Problem: find the biaxial strain in the (0001) plane for which the density of InCuO2 (P6_3/mmc) equals 6.897 g/cm³ within a tolerance of 0.020 g/cm³. Calculations use LDA in SIESTA. Consider only -3.6, -2.4, -1.2 and 0 %, since runs at any other setting are not possible here.

We begin at 0 % and obtain 6.564 g/cm³. The value so far is too low. Since stretching a crystal usually lowers its density, the next setting is -1.2 %. It gives 6.674 g/cm³.

A straight line through the last two runs reaches the target at about -3.6 %. The nearest available setting is -3.6 %, which gives 6.902 g/cm³. This lies within the tolerance, and the search ends.